## Determination of the pressure that gives Cu7Ag (P-6m2) the required lattice parameter a

The aim is to find the pressure at which the lattice parameter a of Cu7Ag (P-6m2) reaches 4.037 Å, within 0.006 Å. This is determined by calculations with PET-OMat-S in UPET. Runs can be carried out at 0, 3, 6, 9 and 12 GPa only.

The search begins at 0 GPa, where the result is 4.153 Å. The present value is too high. As pressure usually shortens the lattice parameters, the appropriate next setting is 6 GPa. The calculation at this setting gives 4.089 Å. A straight line through the last two runs reaches the target at about 10.9 GPa. The nearest available setting is 12 GPa, which gives 4.038 Å. As this lies within the tolerance, the search terminates here.